The aim was to find the strain along [0001] under uniaxial stress at which the volume per atom of HfSiC2 (R3m) came to 13.11 Å³, within 0.01 Å³. The runs used r2SCAN in GPAW. Only a fixed set of settings was available for the simulations: -2, -1, 0, +1 and +2 %.

At +1 %, the starting point, the result was 13.23 Å³. With the current value too high, the search drew on a basic fact: stretching a crystal usually gives it more volume. Following it, the next run was made at −1 % and gave 13.10 Å³. This result fell within the tolerance, so no further runs were needed. In all, the search took two runs. Interpolating between the runs, exactly 13.11 Å³ would have been reached at about −0.85 %.